# Which of the crystals that contain gallium reaches a target volume per atom

The question is which of 10 crystals that contain gallium has a volume per atom of 14.9 Å³, within 0.6 Å³. To answer it, the volume per atom is calculated with PBE+U in VASP, one candidate after the other.

For every candidate, the mean atomic mass is known in advance and given below.

\begin{tabular}{lr}
\hline
candidate & mean atomic mass (u) \\
\hline
MgGaFeO4 (Ccc2) & 31 \\
Ga6Ni2B4O17 (Cm) & 29 \\
Eu3Al3Ga2 (P6\_3/mmc) & 85 \\
Mn5Ga2FeO12 (Cm) & 33 \\
Eu3Ga7Cu4 (C2/m) & 86 \\
GdCr6Ga6 (Immm) & 68 \\
Eu3Er2Ga3 (P6\_3/mcm) & 125 \\
GaCo2SbO6 (R3) & 41 \\
GdHo2Ga9Ni2 (Immm) & 88 \\
Gd2Ga8Co (P4/mmm) & 85 \\
\hline
\end{tabular}

Earlier results for crystals that contain gallium show that those with a higher mean atomic mass mostly have a larger volume per atom. This guides the choice of candidates.

The search begins with MgGaFeO4. Its volume per atom is 13.5 Å³. To bring the value up, the search moves to a higher mean atomic mass. With 41 u, GaCo2SbO6 is chosen, and it gives 10.9 Å³. The result for GaCo2SbO6 moved away from the target, against the rule of thumb, so the mean atomic mass does not account for everything. The search goes on. Since the value is too low, we turn to GdCr6Ga6, with a higher mean atomic mass of 68 u. The result is 14.9 Å³. The result is close enough to 14.9 Å³, so this crystal is the one the search was looking for.